To find a formation energy of -1.89 eV/atom within 0.07 eV/atom among 14 crystals that contain tin, candidates are calculated one at a time with revPBE in VASP.

The mean atomic mass of each candidate is already known:

| candidate | structure | mean atomic mass (u) |
|---|---|---|
| GeSnO4 | P2_1/c | 42.56 |
| SnPbBiSb | R3m | 164.16 |
| SnPbBiAs | R3m | 152.45 |
| Ni3Sn | Fm-3m | 73.70 |
| Si2Ge3Sn | C222_1 | 65.46 |
| Si2Ge3Sn | I-4m2 | 65.46 |
| SnPbBiP | R3m | 141.47 |
| SnPb2SeS2 | P3m1 | 112.70 |
| SnSiO4 | C2 | 35.13 |
| SiGe2Sn3 | P3m1 | 88.25 |
| Ge2Sn3Pb | P3m1 | 118.10 |
| GeSnO4 | C2 | 42.56 |
| SiGeSn2O8 | P-1 | 38.84 |
| Ge2Sn3C | P3m1 | 85.57 |

Previous results for crystals that contain tin link a higher mean atomic mass mostly to a higher formation energy, and the choice is based on this.

1. The first candidate, GeSnO4 (C2), gives -1.35 eV/atom.
2. A lower mean atomic mass should lower the result, so SnSiO4 (35.13 u) is calculated next, giving -1.93 eV/atom.

This crystal matches the target of -1.89 eV/atom within tolerance and is the one sought, found after two runs.